**Searching among cadmium-doped crystals for a prescribed change in volume per atom**

Among 12 cadmium-doped crystals, the aim is a change in volume per atom of 1.43 % (tolerance 0.20 %). Candidates are calculated one by one using PBEsol in the unnamed plane-wave code. Earlier calculations give the distance to the site's neighbours of each candidate:

\begin{tabular}{lrrr}
\hline
candidate & crystal structure & defect & mean distance to neighbours (Å) \\
\hline
AlAsN2O & Cc & Cd-doped, cell of 30 atoms & 2.1395 \\
Li2AlGaO4 & C222\_1 & Cd-doped, cell of 32 atoms & 2.2464 \\
ScInPdPt & F-43m & Cd-doped, cell of 32 atoms & 2.8239 \\
ZnTe & P6\_422 & Cd-doped, cell of 24 atoms & 2.8008 \\
Al4Bi2O9 & Pbam & Cd-doped, cell of 30 atoms & 2.1823 \\
SiC & P6\_3mc & Cd-doped, cell of 48 atoms & 2.1555 \\
Ba2TaAlO6 & Fm-3m & Cd-doped, cell of 40 atoms & 2.1093 \\
Sc2S3 & Fddd & Cd-doped, cell of 40 atoms & 2.6701 \\
In2AsN & R3m & Cd-doped, cell of 28 atoms & 2.3791 \\
InCuSe2 & I-42d & Cd-doped, cell of 32 atoms & 2.6229 \\
ZnIn2SnAs4 & I-42m & Cd-doped, cell of 32 atoms & 2.6069 \\
MnInO3 & P6\_3/mmc & Cd-doped, cell of 30 atoms & 2.1791 \\
\hline
\end{tabular}

For cadmium-doped crystals, a smaller change in volume per atom has mostly been found together with a larger distance to the site's neighbours, and the selection relies on this.

The search begins with Cd-doped Al4Bi2O9. Its calculated change in volume per atom is 4.76 %.

This is too high, so a crystal with a larger distance to the site's neighbours follows: Cd-doped Sc2S3, with 2.6701 Å. It gives 0.26 %.

A linear estimate from the last two results places the target near a distance to the site's neighbours of 2.5433 Å. The closest remaining candidate, Cd-doped ZnIn2SnAs4 at 2.6069 Å, yields 1.42 %.

This is the crystal sought, and the search ends after three runs.